At which share of Hf replaced by W does the lattice parameter a of HfO2 (P2_1/c) come to 4.85 Å, within 0.02 Å? The question was answered with PBE calculations carried out in the unnamed plane-wave code. Runs are available at 0, 25, 50, 75 and 100 % and at no other settings, which means the setting in question can only be one of these.

Starting at 50 %, the calculation gives 5.07 Å. As the result is too high and the direction of change is not yet known, the next run is placed at 75 %, which yields 5.00 Å. Since the step was in the right direction yet too small, the next setting, 100 %, lies further on. It gives 4.85 Å. This lies within the tolerance, so the search ends here after three runs.

For reference, the runs discussed so far are listed below in chronological order.

| share replaced (%) | a (Å) |
|---|---|
| 50 | 5.07 |
| 75 | 5.00 |
| 100 | 4.85 |